The question here is at which strain along [010] under uniaxial stress the density of AlGa3As2P2 (Amm2) reaches 4.24 g/cm³, within 0.01 g/cm³. Calculations with PBE in VASP are used to answer it. Only the settings -2.4, -1.2, 0, +1.2 and +2.4 % were available for the runs.

First, 0 % is tried, giving 4.18 g/cm³.

It is known that stretching a crystal usually lowers its density. With the present value too low, the next run therefore uses −2.4 %, which yields 4.24 g/cm³. Since this result is close enough to the target of 4.24 g/cm³, the search ends.